## Target density within a group of crystals that contain germanium

Question: which of 10 crystals that contain germanium has a density of 2.8 g/cm³, within 0.2 g/cm³? The density is calculated with SCAN in GPAW, one candidate at a time. Candidates and their known mean atomic mass:

```
candidate	mean atomic mass (u)
SiGe5 (P-3m1)	65.21
NbRuGe (P-6m2)	88.87
Si3GeO8 (C2)	23.74
SiGeO4 (Cmmm)	27.45
CsGeBr3 (cubic perovskite)	89.05
BeGeP2 (I-42d)	35.90
LiAg2Ge (Heusler)	73.83
HfGeO3 (cubic perovskite)	59.82
SiGe (NiAs type)	50.36
NbGe3 (Pm-3n)	77.70
```

Among crystals that contain germanium, those with a higher mean atomic mass mostly have a higher density. The search uses this.

1. The first candidate is SiGeO4. Its density is 5.3 g/cm³.
2. This is too high. The next candidate is Si3GeO8, whose mean atomic mass is lower, at 23.74 u. It gives 2.8 g/cm³.

This is the one that was looked for, with the target of 2.8 g/cm³ met.